Out of 12 crystals of space group Pmn2_1, which one has a band gap of 1.36 eV within 0.20 eV? Candidates are calculated one at a time with LDA in GPAW 26.7.0 to answer this. Before these calculations, all structures had been relaxed with rev-vdW-DF2. The table below gives the mean atomic mass of each candidate, which is already available.

| candidate | mean atomic mass (u) |
|---|---|
| SnPbTe2 | 145.28 |
| MgPbF4 | 51.25 |
| MgGeF4 | 28.82 |
| W2TeSe3 | 122.03 |
| SnPbSe2 | 120.96 |
| SnPbTeSe | 133.12 |
| SnO | 67.35 |
| WSnS4 | 71.80 |
| SrSiS2F2 | 36.30 |
| NbCrSe4 | 76.80 |
| SnPbO2 | 89.48 |
| MgSnF4 | 36.50 |

Earlier results for crystals of space group Pmn2_1 show that those with a higher mean atomic mass mostly have a smaller band gap, which helps guide the choice of the next candidate.

Starting with W2TeSe3, the calculation gives 0.83 eV.

As the result lies below the target, the search continues with SnPbSe2, where the mean atomic mass is lower at 120.96 u, and obtains 0.49 eV.

This is a step away from the target for SnPbSe2, which the rule of thumb did not predict, so the mean atomic mass is not the whole story. The search continues with the remaining candidates. Being too low, this calls for a candidate with a mean atomic mass that is lower. SnPbO2, at 89.48 u, gives 1.40 eV.

Since this meets the target value 1.36 eV, the search is finished.